Which of 12 crystals of three elements reaches a maximum zone-centre phonon frequency without LO shift of 205 cm⁻¹ within 10 cm⁻¹? I address this with rSCAN calculations in GPAW 26.7.0, one candidate after another. Each candidate's mean atomic mass is known in advance, as listed in the following table.

| candidate | mean atomic mass (u) |
|---|---|
| GaAlP2 (P-4m2) | 40 |
| CsLiSe (P4/nmm) | 73 |
| LiZnP (half-Heusler) | 34 |
| NaLiS (half-Heusler) | 21 |
| LiZnAs (half-Heusler) | 49 |
| TiNiGe (half-Heusler) | 60 |
| GaBP2 (R3m) | 36 |
| TiPdGe (half-Heusler) | 76 |
| Al4AsP3 (I-42m) | 34 |
| ZnBeS2 (P3m1) | 35 |
| HfPdGe (half-Heusler) | 119 |
| LiZnSb (half-Heusler) | 65 |

Among crystals of three elements, a higher mean atomic mass has mostly gone with a lower maximum zone-centre phonon frequency without LO shift in earlier results, and I rely on this to choose among the candidates.

A first calculation for LiZnAs yields 333 cm⁻¹. The result exceeds the target. I therefore choose CsLiSe, whose mean atomic mass is higher at 73 u, and obtain 347 cm⁻¹. The value for CsLiSe runs against the expected trend, so I cannot rely on the mean atomic mass alone. Since the value is too high, the next candidate should have a higher mean atomic mass. I take HfPdGe (119 u), which yields 204 cm⁻¹. This crystal matches the target of 205 cm⁻¹ within the tolerance, so it is the one I was looking for. The search took three runs.